**Search over biaxial strain in the (001) plane for the maximum zone-centre phonon frequency without LO shift of SnSiO4 (Cmmm)**

The aim was a maximum zone-centre phonon frequency without LO shift of 804.7 cm⁻¹ for SnSiO4 (Cmmm), with a tolerance of 3.0 cm⁻¹, reached by varying the biaxial strain in the (001) plane. All runs were done in CP2K 2026.2 at the PBE+D3 level. Runs were available for 0, +1, +2 and +3 %, and only for these.

The run at +1 % came first and yielded 783.6 cm⁻¹. The first value fell short of the target, and a second run at +3 % was needed to find the direction. It gave 746.4 cm⁻¹. A straight line through the last two runs reached the target at about -0.1 %. The nearest available setting was 0 %, which gave 803.1 cm⁻¹. The result lay within the tolerance of the target, so no further runs were made.